## Cs2InAgBr6 (Fm-3m): finding the right share of Br replaced by Cl for a target density

This search looks for the share of Br replaced by Cl that brings the density of Cs2InAgBr6 (Fm-3m) to 4.854 g/cm³ (tolerance 0.040 g/cm³). Calculations use PBEsol in VASP. The available settings are limited to 0, 16.7, 66.7, 83.3 and 100 %, and the answer must be sought among these.

Starting point 0 %, result 4.944 g/cm³. Since the first run already used an extreme setting and its value was too high, the search can only move one way. 16.7 % is next and gives 4.829 g/cm³.

That is within the tolerance, so the search stops here after two runs. Interpolated between runs, exactly 4.854 g/cm³ would come at roughly 13.1 %.